The task is to find the biaxial strain in the (001) plane that brings the strain normal to the plane of AgBiO2 (Pmc2_1) to 2.938 %, within 0.300 %. Calculations with PBE+D3 in CP2K answer it. We restrict the search to -2, -1, +1 and +2 %, since the setup allows runs at these settings only.

We begin with a run at +2 %, which gives -3.385 %. The result so far is too low. Since a crystal that is stretched in a plane usually gets thinner across it, the search moves to -1 %, which gives 1.466 %.

The last two runs define a straight line that meets the target at roughly -1.9 %. We take -2 %, the nearest available setting, and obtain 3.040 %. With 3.040 % at -2 %, we reach the target after three runs.